Question: for which biaxial strain in the (100) plane is the in-plane stress of BaTiO3 (P4mm) equal to 3.11 GPa, within 0.40 GPa? I settle it with calculations at the PBEsol level in VASP. I can only carry out calculations at -1.5, -0.75, +0.75 and +1.5 % and at no other setting.

The first run, at −0.75 %, gives −1.90 GPa.

+1.5 % is the next setting I try, because the value is too low and more stretching needs more tensile stress. It yields 3.18 GPa. This satisfies the tolerance, so no further run is needed.